The task in this entry is to find the biaxial strain in the (001) plane at which the mean nearest-neighbour distance of InHO2 (Pmn2_1) comes to 1.417 Å, with a tolerance of 0.001 Å. I use r2SCAN+D4 in VASP 6.6.1. I can only run calculations at the following settings: -3.6, -2.4, -1.2 and 0 %.

Beginning with -3.6 %, I get 1.412 Å. Because stretching a crystal usually moves its atoms apart, a value that is too low tells me which side to search. I choose -1.2 % and obtain 1.423 Å.

A linear estimate from the last two runs puts the target near -2.5 %. I run at -2.4 %, the closest available setting, and get 1.417 Å. With this value inside the tolerance, the search is complete after three runs.